Tuning the density of CoPtW2 (Pmm2) by pressure

For CoPtW2 (Pmm2), I need the pressure that brings the density to 18.335 g/cm³, within 0.020 g/cm³. The runs use optB86b-vdW in VASP. I have no settings other than 0, 2, 4 and 8 GPa to work with.

At 0 GPa the result is 18.109 g/cm³. I need to correct a value that is too low. Given that pressure raises the density, the setting to try is 2 GPa. It yields 18.228 g/cm³. Drawing a straight line through the last two results, I expect the target at about 3.8 GPa. At 4 GPa, the nearest setting, the result is 18.344 g/cm³. This is close enough to 18.335 g/cm³. The search ends after three runs.